Search among crystals of space group P-62m that contain germanium for a prescribed elastic constant C13

Target: an elastic constant C13 of 102.9 GPa within 3.0 GPa, among 9 crystals of space group P-62m that contain germanium. Each candidate was calculated individually with PBEsol using the unnamed code.

The candidates and their formation energies, as obtained in earlier calculations, are as follows.

```
candidate  formation energy (eV/atom)
TiVGe                         -0.4041
TiNbGe                        -0.6246
TiNiGe                        -0.7205
ScNiGe                        -0.8387
AlFe6Ge2                      -0.0993
W6Si2Ge                        0.0380
TiTaGe                        -0.5369
ZrTiGe                        -0.8263
Fe6Ge2C                       -0.0828
```

Within crystals of space group P-62m that contain germanium, earlier results link a higher formation energy to a higher elastic constant C13 in most cases. The candidates were chosen on this basis. First, TiNbGe was calculated. The result is 132.2 GPa. The result is too high. The next candidate, ScNiGe, has a lower formation energy (-0.8387 eV/atom) and gives 102.8 GPa. This crystal is the one sought, and the search ends after two runs.